K2TeOF4 (Cmcm): lattice parameter c against pressure

Target: lattice parameter c of K2TeOF4 (Cmcm) at 6.17 Å ± 0.04 Å. Variable: pressure. Method PET-OMAD-S, program UPET. Runs are available only at 0, 5, 10 and 20 GPa.

At 0 GPa: 6.64 Å.

The result is too high, and pressure usually shortens the lattice parameters. That points to 10 GPa, which was run next and gives 6.18 Å. That meets the tolerance. No further runs needed.